The question is at which biaxial strain in the (111) plane the Poisson's ratio of ZnSe (zinc blende) reaches 0.299, within 0.002. I answered it with PBEsol calculations in Quantum ESPRESSO 7.5. Settings other than -2, -1, 0, +1 and +2 % cannot be run.

I started at 0 %, which gives 0.310.

The value is too high. With only one run the direction is unknown, so I tried +2 %, which gives 0.288.

The linear estimate from the last two runs is about +1.0 %. The closest setting available is +1 %, giving 0.299.

This lies within the tolerance of the target, which ends the search.

Here are the runs, in the order in which they were made:

| strain (%) | Poisson's ratio |
|---|---|
| 0 | 0.310 |
| 2 | 0.288 |
| 1 | 0.299 |